### Finding the strain along [100] under uniaxial stress that gives ZnCd2S3 (I-4m2) a target volume per atom

Which strain along [100] under uniaxial stress brings the volume per atom of ZnCd2S3 (I-4m2) to 24.34 Å³, give or take 0.01 Å³? The answer comes from MACE-MPA-0 calculations in MACE. Results are available for 0, +1, +2 and +3 %, and nowhere in between.

The first run, at 0 %, gives 24.10 Å³.
The value so far is too low. Since stretching a crystal usually gives it more volume, the next run uses +1 %, which gives 24.19 Å³.
The last two runs, joined by a straight line, point to about +2.7 %. The nearest setting available is +3 %, and it gives 24.35 Å³.
With the target of 24.34 Å³ met within the tolerance, the search ends.